## Searching crystals of space group R3m that contain germanium for a target minimum direct gap

Here the question is which of 13 crystals of space group R3m that contain germanium gives a minimum direct gap of 1.003 eV. A deviation of 0.100 eV is allowed. The minimum direct gap is calculated candidate by candidate, using mBJ in VASP. The crystal structures were relaxed beforehand with PBEsol.

No calculation is needed for the mean atomic mass. It is known for every candidate, as listed.

| candidate | mean atomic mass (u) |
|---|---|
| Ge2SiN4 | 33 |
| Ge4SnTe2Se3 | 90 |
| ZrHf2Ge2O10 | 50 |
| MgGeSeS | 52 |
| Si4Ge | 37 |
| GePbSeS | 98 |
| MgGeN2 | 31 |
| SiGe9 | 68 |
| SiGe | 50 |
| HfGe2N4 | 54 |
| Ge4PbTe2Se3 | 99 |
| CsGeI3 | 117 |
| Ge2SnN4 | 46 |

Earlier results cover crystals of space group R3m that contain germanium. In them, the minimum direct gap is mostly smaller where the mean atomic mass is higher. This helps decide which candidate to try.

Start with Ge4PbTe2Se3. The calculation gives 0.533 eV.

The value is too low. The next crystal, Ge4SnTe2Se3, has a lower mean atomic mass: 90 u. It gives 0.432 eV.

This step went the wrong way. Ge4SnTe2Se3 was chosen for its mean atomic mass, but the result moved away. The mean atomic mass alone does not decide. The search continues. With the result too low, the next choice is SiGe9, which has a lower mean atomic mass (68 u). The calculation gives 0.945 eV.

That is close enough to 1.003 eV. So this crystal is the answer. It took three runs.